To find at which share of Rb replaced by Li the shear modulus of RbI (rock salt) comes to 6.6 GPa, within 0.4 GPa, we ran calculations with PBEsol in VASP 6.6.1. Runs are possible at 0, 25, 50, 75 and 100 % and at no other setting.

The search begins at 100 %. The result is 15.0 GPa.

The starting setting sat at the edge of what is available, and the value it produced is too high. That leaves only settings on one side. Running 50 % next gives 6.8 GPa. With this result inside the tolerance, the search for 6.6 GPa is complete after two runs.